# InSbSe3 (R3m): solving for the biaxial strain in the (0001) plane at a wanted strain normal to the plane

Calculations with PBEsol+D3 in SIESTA were used to find the biaxial strain in the (0001) plane at which the strain normal to the plane of InSbSe3 (R3m) is 0.99 %, within 0.20 %. The setting can only take the values -1.5, -0.75, +0.75 and +1.5 %.

The initial calculation at +0.75 % gives -0.98 %.

Current result: too low. A crystal that is stretched in a plane usually gets thinner across it, so the correction points one way, and -0.75 % is the next run. It gives 0.96 %.

That is close enough to 0.99 % to be within the tolerance, so no further runs are needed.